We want to find the biaxial strain in the (001) plane at which Si3CO8 (C2) has a band gap of 5.689 eV, give or take 0.009 eV. To do so, we run calculations with LDA in ABINIT. The atomic positions and cell shapes come from an earlier relaxation with PBEsol, a different method from the one used for the values themselves. The calculations can only be carried out at a fixed set of settings, namely -1.5, -0.75, 0, +0.75 and +1.5 %.

A first calculation at 0 % yields 5.776 eV.

The value is above the target, but from one run we cannot yet tell which way the setting should change. A second run at -0.75 % gives 5.817 eV.

Drawing a straight line through the two most recent results points to about +1.59 %. We take the closest setting, +1.5 %, and get 5.684 eV.

This result is within the tolerance, which brings the search to an end.

For reference, all the runs mentioned so far are collected here in the order they were made.

```
strain (%)  band gap (eV)
0                   5.776
-0.75               5.817
1.5                 5.684
```